The band gap was to come to 0.21 eV, within 0.05 eV, for one of 9 crystals that contain antimony. The candidates were calculated singly with PBE in Quantum ESPRESSO. The crystal structures had been relaxed with PBEsol beforehand.

The candidates, with their mean atomic mass as already known:

| candidate | mean atomic mass (u) |
|---|---|
| BaFe2SbP (I4mm) | 80.4 |
| Ca4SbAsSe (P3m1) | 62.3 |
| AlSb (Cmcm) | 74.4 |
| AlInSbAs (Pmm2) | 84.6 |
| InB2SbN2 (Cm) | 47.7 |
| AuSbSeS (R3m) | 107.4 |
| BiSbO4 (P2_1/c) | 65.8 |
| Sn3Sb (Pmmm) | 119.5 |
| Ag3Sb (Pmmn) | 111.3 |

Previous results for crystals that contain antimony indicated that the band gap mostly fell as the mean atomic mass rose, those with a higher mean atomic mass having a smaller band gap. The search followed this.

The search began with Ca4SbAsSe, which gave 1.17 eV.

The result was too high. Next came AuSbSeS, with a higher mean atomic mass of 107.4 u, which gave 0.22 eV.

This was the crystal that was sought, and the search stopped after two runs.